Finding a crystal with a wanted elastic constant C33 among crystals that contain indium

Among 12 crystals that contain indium, which reaches an elastic constant C33 of 275 GPa to within 8 GPa? Calculations with UPET at the PET-OMAD-S level, one crystal at a time, decide it.

Earlier calculations give the mean nearest-neighbour distance of each candidate:

```
candidate     structure  mean nearest-neighbour distance (Å)
AlInB2N4            R3m                               1.6817
AlInP2            P-4m2                               2.4205
GaInN2           P4/nmm                               2.1045
Ga4InAs2P3          R3m                               2.3895
GaInP2            P-4m2                               2.4172
Al3Ga2In2As7      I-4m2                               2.4872
GaInAs2           P-4m2                               2.5144
AlIn2BiP2          P3m1                               2.5198
GaIn3Cd2O8         R-3m                               2.1014
Al3In3As5P         P3m1                               2.4906
ScInAsN            P3m1                               2.2745
ZnGaInTe4           I-4                               2.6674
```

Earlier results for crystals that contain indium show that those with a larger mean nearest-neighbour distance mostly have a lower elastic constant C33, which guides the choice. The first candidate is AlIn2BiP2, with an elastic constant C33 of 100 GPa. Too low. Next is ScInAsN, with the smaller mean nearest-neighbour distance of 2.2745 Å, giving 130 GPa. Since the value is too low, we pick GaInN2 with its smaller mean nearest-neighbour distance (2.1045 Å) and obtain 274 GPa. The target, 275 GPa, is met within tolerance, so the search ends with this crystal after three runs.